Search over biaxial strain in the (0001) plane for the target minimum direct gap of GaN (wurtzite)

Runs with G0W0@PBE in VASP 6.6.1 determine at which biaxial strain in the (0001) plane the minimum direct gap of GaN (wurtzite) equals 2.86 eV, within 0.01 eV. The crystal structures come from a prior relaxation with PBE. We can run calculations only at -2, -1, 0, +1 and +2 %.

We start at 0 % and obtain 2.83 eV. Too low, and with only one run the right direction is unclear, so we probe -2 %, which returns 2.97 eV. The target lies between the results at -2 % and 0 %, so the next run uses -1 %, between the two. It gives 2.90 eV. Both neighbouring settings, -1 % and 0 %, miss the tolerance, although their results lie on either side of the target of 2.86 eV. Of the two, 0 % is closer, with 2.83 eV. A linear estimate puts the target at about -0.4 %.

The table below lists all runs described above in the order in which they were made.

| strain (%) | minimum direct gap (eV) |
|---|---|
| 0 | 2.83 |
| -2 | 2.97 |
| -1 | 2.90 |